**Formation energy of HgO (Pnma) as a function of share of Hg replaced by Cd**

Calculations with rVV10 in the unnamed plane-wave code are used to locate the share of Hg replaced by Cd at which the formation energy of HgO (Pnma) equals -0.75 eV/atom to within 0.04 eV/atom. Runs are available only at 0, 25, 50, 75 and 100 %.

A first calculation at 75 % yields -0.96 eV/atom. Too low, but one run gives no direction. A second run at 50 % yields -0.74 eV/atom. The result matches the target of -0.75 eV/atom within the tolerance, so the search stops after two runs.